Which of 14 films with (110) faces has an ionisation energy of 5.287 eV, within 0.100 eV? The ionisation energy is calculated with LDA in GPAW, one candidate at a time. These calculations start from structures relaxed beforehand with PBEsol.

Earlier calculations give the band gap of each candidate. The table lists these values.

```
candidate,crystal structure,film,band gap (eV)
LiInSe2(110),I-42d,8.4 Å,1.74
InAs(110),zinc blende,10.7 Å,0.61
CdS(110),zinc blende,12.5 Å,1.33
CuInS2(110),I-42d,7.8 Å,0.70
Pb2SeS(110),P4mm,9.2 Å,0.73
InP(110),zinc blende,12.5 Å,1.04
MgWO4(110),I4_1/amd,4.8 Å,3.41
GaAgSe2(110),I-42d,4.2 Å,2.12
AgGaS2(110),I-42d,4.0 Å,2.44
BaPbTe2(110),–,"10 Å, Pb at the surface",0.73
SnO2(110),rutile,6.7 Å,1.08
SiGeO4(110),I4_1md,6.5 Å,2.93
AlP(110),zinc blende,15.5 Å,1.12
CdSe(110),zinc blende,6.5 Å,1.34
```

In earlier results for films with (110) faces, the band gap and the ionisation energy mostly rise together. A larger band gap thus points to a higher ionisation energy. This guides the choice. For CdSe(110), the first candidate, the ionisation energy is 5.821 eV. Too high. The next candidate should have a smaller band gap. InP(110), at 1.04 eV, gives 5.302 eV. The crystal matches the target within the tolerance. The search ends.